Finding the biaxial strain in the (11-20) plane that gives GeSn (wurtzite) its wanted density

At which biaxial strain in the (11-20) plane does the density of GeSn (wurtzite) reach 5.62 g/cm³, within 0.02 g/cm³? Calculations with PET-OMAD-S in UPET 0.3.1 answer this. Only the settings -1.2, 0, +1.2 and +2.4 % are available for a run, and the search stays within them.

A first run at 0 % returns 5.57 g/cm³. At this point the value is too low. The next run uses -1.2 %, because stretching a crystal usually lowers its density, and it gives 5.65 g/cm³. No available setting meets the target of 5.62 g/cm³. The neighbouring settings -1.2 % and 0 % bracket it, yet both miss the tolerance. Of the two, -1.2 % comes closest at 5.65 g/cm³, and a linear interpolation places the target near -0.7 %.